The target is a density of 8.165 g/cm³ for HgSiN2 (P3m1), with a tolerance of 0.020 g/cm³. We vary the biaxial strain in the (11-20) plane and calculate each setting with PBE in the unnamed code. For this question the available settings are -2.4, -1.2, 0, +1.2 and +2.4 %. Intermediate values cannot be run.

The search begins at 0 %, with a result of 8.410 g/cm³.

The result so far is too high, and stretching a crystal usually lowers its density. On that basis the search continues with +2.4 %, which returns 8.174 g/cm³.

This is within the tolerance, so the search ends here.